Finding the biaxial strain in the (001) plane that gives CdTe (rock salt) the volume per atom I want

The aim is to locate the biaxial strain in the (001) plane for which the volume per atom of CdTe (rock salt) comes to 26.82 Å³ within 0.03 Å³, using PBEsol in GPAW. The calculations can only be done at -0.5, 0, +0.5 and +1 %, not at values in between.

Starting at +0.5 %, the calculation yields 26.98 Å³. At this point the result is too high. We know that stretching a crystal usually gives it more volume, so the search moves to −0.5 %, and that run gives 26.63 Å³. Following a linear estimate based on the last two runs, the target lies near +0.04 %. The nearest available choice, 0 %, gives 26.80 Å³. That falls within the tolerance, so no further runs are needed.

Here is the full list of runs, in the same order as I went through them above.

```
strain (%)	volume per atom (Å³)
0.5	26.98
-0.5	26.63
0	26.80
```